We look for the strain along [110] under uniaxial stress that brings the volume per atom of ZnCu2SiTe4 (I-42m) to 26.279 Å³, allowing a deviation of 0.030 Å³. The runs are PBEsol calculations carried out in Quantum ESPRESSO. Calculations are available only at -3, -1.5, 0, +1.5 and +3 %, so the answer has to be chosen from among these settings.

We begin at +3 % and obtain 26.408 Å³.

The result up to now is too high. It is known that stretching a crystal usually gives it more volume, so the setting should be changed in that sense, and we therefore try +1.5 %, obtaining 26.270 Å³.

The result agrees with 26.279 Å³ to within the tolerance, and no further runs are needed.